Which of 13 crystals of space group I4/mmm has a volume per atom of 24.442 Å³, within 0.800 Å³? We calculated the volume per atom for one candidate at a time with LDA in CP2K 2026.2. Known values of the mean atomic mass for the candidates are as follows.

| candidate | mean atomic mass (u) |
|---|---|
| YSc2N3 | 36.81 |
| LaCo2Ge2 | 80.41 |
| Ca2ZnN2 | 34.71 |
| Sc2AlN3 | 26.49 |
| YAg2B2C | 56.38 |
| CsI3 | 128.40 |
| Ca2Bi | 96.38 |
| In | 114.82 |
| ScNi2Si2 | 43.70 |
| Zr4Sb4C | 95.99 |
| Ca5S4O | 34.46 |
| GaSe | 74.35 |
| TiAl2 | 33.94 |

Earlier results for crystals of space group I4/mmm suggest that the volume per atom is mostly larger where the mean atomic mass is higher, and the search uses this as a guide.

For TiAl2, the first candidate, the volume per atom is 15.312 Å³. Too low. A higher mean atomic mass should help, so GaSe (74.35 u) comes next, giving 19.530 Å³. A linear estimate from the last two points suggests a mean atomic mass near 121.41 u. The closest remaining candidate is In, at 114.82 u, giving 24.802 Å³. This meets the target of 24.442 Å³, so it is the crystal in question.